The task is to find, among 8 crystals of space group Pm-3m, a crystal whose maximum zone-centre phonon frequency without LO shift is 505 cm⁻¹, with a tolerance of 20 cm⁻¹. Each candidate is calculated in turn using PBEsol in Quantum ESPRESSO 7.5. For each candidate, the mean nearest-neighbour distance is already known from previous calculations. These values are collected below.

| candidate | mean nearest-neighbour distance (Å) |
|---|---|
| Sc3GaO | 2.3284 |
| Pb4TeSe3 | 3.0958 |
| Sc3InO | 2.3778 |
| Cu3IO | 2.2454 |
| Ba4Te3Se | 3.4315 |
| SrB6 | 1.8874 |
| Pb3PN | 2.6515 |
| Ca4Te3Se | 3.0996 |

For crystals of space group Pm-3m, previous results indicate that the maximum zone-centre phonon frequency without LO shift is mostly lower where the mean nearest-neighbour distance is larger. The search makes use of this when choosing the next crystal.

For the first candidate, Pb3PN, the maximum zone-centre phonon frequency without LO shift comes out at 103 cm⁻¹. That is too low, so the next candidate is a crystal with a smaller mean nearest-neighbour distance: Cu3IO, whose mean nearest-neighbour distance is 2.2454 Å. It gives 318 cm⁻¹. The last two results, taken on a straight line, point to a mean nearest-neighbour distance of about 1.8922 Å. We therefore take SrB6, whose mean nearest-neighbour distance of 1.8874 Å is nearest, and obtain 1228 cm⁻¹. The search ends here without a match. Judging by the results so far and the rule that guided the search, the crystal sought should have a mean nearest-neighbour distance between 1.8874 Å and 2.2454 Å, yet none of the candidates still untried falls in that range. The closest result was that of Cu3IO, at 318 cm⁻¹.